Using PBEsol in SIESTA 5.4.2, we calculate the formation energy of 15 crystals that contain zinc one at a time until one comes to -1.049 eV/atom, within 0.050 eV/atom. The table below gives the known mean atomic mass of each candidate.

```
candidate	structure	mean atomic mass (u)
ZnSnS2	P-4m2	62
Mg2ZnHg3O6	C2/m	68
ZnCuS2	P3m1	48
Zn2CdHgTe4	Cm	119
ZnHg4Te4Se	I-4	146
Zn2CuO3	P6_3mc	40
Zn4TeSe3	Pm-3m	78
Mn2ZnAg	P4/mmm	71
Li3ZnSn	R3m	41
Zn4PbS5	R3m	63
MgZnNF	P-6m2	31
ZnAl4CdSe8	C2	66
ZnFeO2	P4/mmm	38
CsZnH3	cubic perovskite	40
Zn4Te3Se	R3m	90
```

Among crystals that contain zinc, a higher mean atomic mass has mostly gone together with a higher formation energy in earlier results, and we use this to choose.

For the first candidate, CsZnH3, the calculation gives -0.119 eV/atom.

To bring the value down, we pick MgZnNF, whose mean atomic mass of 31 u is lower. This yields -1.527 eV/atom.

From a straight line through the last two results, the target should lie at a mean atomic mass of about 34 u. Among the remaining crystals, ZnFeO2 is closest with 38 u. Its result is -1.017 eV/atom.

The search is therefore over: this crystal meets the requirement.